Locating the biaxial strain in the (0001) plane at which AlInSbP (R3m) reached the desired volume per atom

The question was at which biaxial strain in the (0001) plane the volume per atom of AlInSbP (R3m) would reach 28.6 Å³, within 0.1 Å³. Calculations with PBE in GPAW were used to answer it. Calculations could be performed at 0, +1.5, +3 and +4.5 %, and at these settings alone.

Starting at +4.5 %, the calculation gave 29.8 Å³. The current result was too high. As stretching a crystal usually gives it more volume, the setting was moved to +1.5 %, where the value came out at 28.5 Å³. With this value inside the tolerance, the search was complete after two runs.